Goal: find the pressure that brings the lattice parameter c of TaSi4Ge2C3 (P3m1) to 18.203 Å, give or take 0.007 Å. Method: GFN1-xTB, code: tblite 0.8.0. Only 0, 0.5, 1 and 2 GPa are available as settings for a run.

At 2 GPa the result is 18.104 Å.

The current result is too low. It helps to recall that pressure usually shortens the lattice parameters. Following that, we moved to 1 GPa, with a result of 18.166 Å.

A straight line through the last two runs reaches the target at about 0.40 GPa. The nearest setting we can use is 0.5 GPa, and it gives 18.202 Å.

That meets the target of 18.203 Å within the tolerance, so no further runs are needed.